The aim here is to find the biaxial strain in the (0001) plane at which the volume per atom of NbWMo (P3m1) equals 16.57 Å³ to within 0.03 Å³. The calculations use PET-OMat-S as implemented in UPET. Calculations are available only at -3, -2, -1 and 0 %.

The initial run is made at -3 % and gives 16.27 Å³. It is known that stretching a crystal usually gives it more volume. Given a result that is too low, the search continued with -1 %, which gave 16.51 Å³.

The direction was right, but the step fell short, so the search proceeds to 0 %. The result is 16.64 Å³. No available setting meets the tolerance. The results for -1 % and 0 %, which are neighbours, bracket the target of 16.57 Å³ without reaching it. Of the two, -1 % comes closest at 16.51 Å³. Linear interpolation places the target at about -0.5 %.

All runs described in this section are collected in the following table, in the order in which they were performed.

| strain (%) | volume per atom (Å³) |
|---|---|
| -3 | 16.27 |
| -1 | 16.51 |
| 0 | 16.64 |